Which of these 8 bromine-doped crystals that contain sulfur has a change in volume per atom of 0.7 %, within 0.1 %? We find out by calculating one candidate after another with r2SCAN+D3(BJ) in GPAW.

Earlier calculations give the distance to the site's neighbours for each candidate, as follows.

```
candidate  crystal structure                      defect  mean distance to neighbours (Å)
Ga4Se3S                   Pm  Br-doped, cell of 32 atoms                            2.636
W2TeSe2S                P3m1  Br-doped, cell of 24 atoms                            2.671
Mo2Se3S                 P3m1  Br-doped, cell of 24 atoms                            2.642
Ga2SeS                  P3m1  Br-doped, cell of 48 atoms                            2.657
WSnSeS3                 P3m1  Br-doped, cell of 24 atoms                            2.640
TaS2               CdI2 type  Br-doped, cell of 27 atoms                            2.756
TaMo3S8                P-6m2  Br-doped, cell of 36 atoms                            2.624
ZrMoS4                 P-6m2  Br-doped, cell of 24 atoms                            2.642
```

The choice is guided by earlier results for bromine-doped crystals that contain sulfur, in which a larger distance to the site's neighbours mostly meant a larger change in volume per atom.

First candidate: Br-doped TaS2. Its change in volume per atom comes out at 2.3 %. The result is above the target, so we move to a smaller distance to the site's neighbours. Br-doped W2TeSe2S has 2.671 Å and gives 0.8 %. So this is the crystal we were looking for.